Search among crystals of space group Cmmm for a target density

Target: a density of 5.7 g/cm³, within 0.2 g/cm³. Candidates: 16 crystals of space group Cmmm. Each is calculated in turn with SevenNet-l3i5 in SevenNet 0.13.0. The mean atomic mass is available for all candidates. The table shows it.

```
candidate   mean atomic mass (u)
TaFeS4                        61
Zr2SiGeO8                     34
BiVO4                         54
MnAl4NiIr2                    76
Ca3MgO4                       26
ZrHf3Se8                     105
Lu2YAl3O9                     44
YScAl2N4                      30
TiV3O8                        27
ZrSiO4                        31
TaSbO4                        61
Mg3ZnO4                       25
TaInS2O2                      65
GaAuTe2                      130
TiW                          116
ZrSnO4                        46
```

Among crystals of space group Cmmm, a higher mean atomic mass mostly goes with a higher density. Earlier results show this. The search uses it as a guide.

The search starts with TaInS2O2. The calculated density is 6.3 g/cm³. Since the value is too high, TaFeS4 follows. Its mean atomic mass of 61 u is lower. The calculation gives 5.7 g/cm³. Its value meets the target of 5.7 g/cm³ within the tolerance. The search stops with this crystal.